Among 11 crystals of three elements, which one has a band gap of 1.9 eV, to within 0.1 eV? Each candidate is calculated in turn with HSE06+D3(BJ)-ATM, using the unnamed plane-wave code. Structural relaxation was done beforehand, with r2SCAN.

The following table gives the known mean atomic mass for each candidate.

| candidate | mean atomic mass (u) |
|---|---|
| GeSn2N4 (P2_1/m) | 52.3 |
| K6Si2O7 (P2_1/c) | 26.9 |
| GaInTe3 (R32) | 113.5 |
| Zn4SeS3 (Pm) | 54.6 |
| YTaO4 (P-4m2) | 55.6 |
| CaTiO3 (R3m) | 27.2 |
| GaInS3 (R32) | 56.1 |
| Ca3SiSe (P3m1) | 45.5 |
| Ag5SbS4 (Cmc2_1) | 78.9 |
| Ca3SiTe (P-6m2) | 55.2 |
| Cd4SeS3 (Pm) | 78.1 |

To guide the choice, we rely on earlier results for crystals of three elements: where the mean atomic mass is higher, the band gap is mostly smaller.

For GaInTe3, the first candidate, the calculated band gap is 0.0 eV.

Since the value is too low, we try Ag5SbS4, whose mean atomic mass is lower at 78.9 u. The result is 1.6 eV.

From a straight line through the two most recent results, we need a mean atomic mass of about 72.4 u. Cd4SeS3, with 78.1 u, is the closest of the remaining candidates and gives 1.8 eV.

The target of 1.9 eV is met within the tolerance, so this is the crystal we wanted.